### Search over thickness of a film with (10-10) faces for a wanted mean nearest-neighbour distance of Sc2VN3 (P-3m1)

Here the thickness of a film with (10-10) faces is varied until the calculated mean nearest-neighbour distance of Sc2VN3 (P-3m1) lies within 0.01 Å of 2.00 Å. All runs use PBE in the unnamed plane-wave code. No runs can be made between the listed settings, which are 5.3, 8, 10.7 and 13.3 Å.

The first run, at 10.7 Å, gives 2.06 Å. The value lies above the target. Since one run alone does not reveal the direction, a second run is made at 5.3 Å, which gives 2.00 Å. This result lies within the tolerance around the target of 2.00 Å, so the search stops here after two runs.